**Effective hole mass of LaYAl2O6 (I-42m) as a function of biaxial strain in the (100) plane**

To find the biaxial strain in the (100) plane that gives LaYAl2O6 (I-42m) an effective hole mass of 0.968 mₑ (within 0.002 mₑ), we ran a series of PBE calculations in SIESTA. Before these calculations, all structures had been relaxed with PBEsol. Keep in mind that the calculations are available at 0, +1, +2 and +3 % and at no other settings.

A first calculation at 0 % returns 1.078 mₑ. Starting from an extreme setting, the first result was too high. Settings on that side are exhausted by definition, so we move inward to +2 %. The result there is 0.975 mₑ. The last step went the right way but not far enough. Going further, to +3 %, gives 0.969 mₑ. That meets the target within the tolerance, which ends the search after three runs.